### Determination of the biaxial strain in the (001) plane that gave ScRu (CsCl type) the wanted basal-plane product of resistivity and mean free path

The objective was a basal-plane product of resistivity and mean free path of 6.485 ×10⁻¹⁶ Ω m² (tolerance 0.020 ×10⁻¹⁶ Ω m²) for ScRu (CsCl type), adjusted through the biaxial strain in the (001) plane. Runs were done in the unnamed code with PBEsol. Runs were restricted to -1, -0.5, +0.5 and +1 %.

At -0.5 %, the initial run yielded 6.299 ×10⁻¹⁶ Ω m². The first value was below the target. A probe at +0.5 % was made next and yielded 6.414 ×10⁻¹⁶ Ω m².

A straight line through the last two runs reached the target at about +1.12 %. The nearest available setting was +1 %, which gave 6.495 ×10⁻¹⁶ Ω m². This was within the tolerance, and the search ended after three runs.